Selection of a crystal by minimum direct gap among crystals that contain germanium

To identify a crystal with a minimum direct gap of 0.845 eV (tolerance 0.050 eV) among 8 crystals that contain germanium, candidates were calculated sequentially with LDA in VASP 6.6.1. The crystal structures had been relaxed with rVV10 before these calculations. The mean atomic mass of each candidate is already known and is listed below.

```
candidate          mean atomic mass (u)
GePbO2 (P4/nmm)                    78.0
GeBiSb3S7 (P3m1)                   72.6
MgGeO2 (P4/nmm)                    32.2
Ge4SnTe4S (R3m)                    95.2
GeSnSb4Te8 (R-3m)                 121.4
GeSnTeSe (Pm)                      99.5
GeSnSb4S8 (R-3m)                   66.8
Ge2BrN (Pmn2_1)                    59.8
```

Earlier results show that minimum direct gaps of crystals that contain germanium mostly fall as their mean atomic masses rise. The choice of candidates follows this.

Starting with GeSnSb4S8, the result is 0.320 eV. Since the value is below the target, MgGeO2 is chosen next for its lower mean atomic mass of 32.2 u. It yields 2.110 eV. The linear estimate is a mean atomic mass of about 56.7 u. Among the candidates not yet calculated, Ge2BrN is closest with 59.8 u. It gives 1.011 eV. The search terminates here, after three runs, with no crystal found. The current results, read against the search rule, indicate a mean atomic mass between 59.8 u and 66.8 u for the wanted crystal. No remaining candidate has a mean atomic mass within these limits. The closest computed value was 1.011 eV, for Ge2BrN.